The task is to find which of 10 crystals that contain oxygen has an elastic constant C12 of 73.9 GPa, within 4.0 GPa. The elastic constant C12 is calculated one candidate at a time with SevenNet-l3i5+D3(BJ) in SevenNet 0.13.0. Here is the formation energy of each candidate, taken from earlier calculations:

| candidate | structure | formation energy (eV/atom) |
|---|---|---|
| ZrZnO3 | R3c | -2.5383 |
| ZrHfPb2O6 | R3m | -2.5590 |
| ScAlO3 | R32 | -3.2770 |
| LiTaNbAgO6 | R3 | -2.2085 |
| LiAsO3 | R-3c | -1.3807 |
| Y3AlO6 | R3 | -3.3964 |
| SrO | rock salt | -2.8668 |
| Sc3InO6 | R3 | -3.1044 |
| BaCaSn2O6 | P4/mmm | -2.2523 |
| ZrHfSiGeO8 | I-4 | -2.8921 |

The choice is guided by earlier results for crystals that contain oxygen: in those, a higher formation energy mostly came with a lower elastic constant C12.

The first candidate is ZrZnO3, and its elastic constant C12 comes out at 136.6 GPa. Too high, so the next choice is a crystal whose formation energy is higher. That is LiAsO3, at -1.3807 eV/atom, and it comes out at 52.6 GPa. The result is below the target. I therefore moved to a crystal with a lower formation energy, namely LiTaNbAgO6 (-2.2085 eV/atom), which gives 125.2 GPa. So the search ends here with no hit. It is worth seeing how that conclusion is reached. The results and the guiding rule together say the wanted crystal should have a formation energy between -2.2085 eV/atom and -1.3807 eV/atom, and when I checked the candidates we had not run yet, none of them fell between those values. The closest result was LiAsO3's, at 52.6 GPa.